Sought: the biaxial strain in the (0001) plane that brings the strain normal to the plane of Mg6BiAs3 (R-3m) to -2.00 %, within 0.20 %. Each run uses PET-OMat-S in UPET. The available settings are -1.5, -0.75, +0.75 and +1.5 %. No other setting can be run.

Starting at -1.5 %, the result is 2.07 %. It is known that a crystal that is stretched in a plane usually gets thinner across it. Because the current value is too high, the next run used -0.75 % and obtained 1.11 %. A linear estimate puts the target at roughly +1.68 %, so the next run is at +1.5 %, the closest setting. It gives -1.96 %. Since the result is within the tolerance, the search ends.

The table below lists every run described above, in the order in which they were made.

```
strain (%),normal strain (%)
-1.5,2.07
-0.75,1.11
1.5,-1.96
```